Here I determine the strain along [110] under uniaxial stress at which Zr2SiGeO8 (I-4) reaches a density of 5.405 g/cm³, within 0.004 g/cm³, by calculation with PW91 in SIESTA 5.4.2. The settings available to me are -2.4, -1.2, 0, +1.2 and +2.4 %, and nothing in between.

My first calculation is at −1.2 %, and the result is 5.471 g/cm³. With the value too high, I use the fact that stretching a crystal usually lowers its density and pick 0 % next. This gives 5.447 g/cm³.

The straight line through the last two runs crosses the target at about +2.1 %. I therefore calculate at +2.4 %, the nearest setting, which yields 5.406 g/cm³. This is within the tolerance, so the search ends here after three runs.